### Finding the pressure that gives Zn2HgTe2Se (P3m1) a chosen lattice parameter c

The aim is to find the pressure at which Zn2HgTe2Se (P3m1) has a lattice parameter c of 10.51 Å, within 0.01 Å. The runs use PBEsol in VASP. Runs can be made at 0, 2, 4 and 6 GPa only.

At 0 GPa, the first result is 10.62 Å.

The last result was too high. In general, pressure usually shortens the lattice parameters. This led to 4 GPa as the next setting, with a result of 10.41 Å.

By a linear estimate, the target lies at about 2.1 GPa. The run is made at 2 GPa, the nearest possible setting. It yields 10.50 Å.

This is close enough to the target. The search took three runs in all.